# Picking out one of the crystals that contain oxygen by its effective hole mass

Here we search 10 crystals that contain oxygen for one whose effective hole mass comes to 1.7 mₑ within 0.1 mₑ. Calculations with PBE+D3(BJ) in SIESTA are run for one candidate at a time. Before these calculations, the structures had been relaxed with another method, PBE. Earlier calculations already give the band gap of each candidate, as listed in the following table.

| candidate | structure | band gap (eV) |
|---|---|---|
| Mg3Zn2CdO6 | P3m1 | 0.628 |
| SnSiO4 | I4_1md | 1.925 |
| MgAlInO4 | R3m | 2.432 |
| SnSiO4 | Pmmm | 1.254 |
| AlGa2InO6 | Cm | 1.990 |
| Al2GaInO6 | Cm | 2.580 |
| Al3InO6 | Cm | 3.018 |
| Mg2ZnCdO4 | R3m | 1.408 |
| Zn2As2O7 | C2/m | 1.822 |
| Sr4Sb2O | I4/mmm | 1.148 |

Our choice was guided by earlier results for crystals that contain oxygen, which show that those with a larger band gap mostly also have a larger effective hole mass.

First we calculate MgAlInO4, which gives 2.7 mₑ. That lies above the target, so we move to Zn2As2O7, which has a smaller band gap of 1.822 eV. The calculation gives 1.8 mₑ. This crystal is therefore the one we set out to find, with 1.7 mₑ as the target, and no further candidates needed checking.